At what biaxial strain in its plane does the work function of NbSe2 (single layer) come to 5.65 eV, within a tolerance of 0.01 eV? This is settled by calculations at the PBEsol level in VASP. Calculations are, however, available only at 0, +1.2, +2.4 and +3.6 %, so the answer must be drawn from these settings alone.

The first run, at +1.2 %, gives 5.61 eV. To learn how the value responds, a second calculation is carried out at +3.6 %, the first having come out too low. It yields 5.70 eV. A linear estimate from the last two points places the target near +2.3 %, so the next run is at +2.4 %, the closest setting available. It gives 5.66 eV. With the target met to within the tolerance, nothing further is required.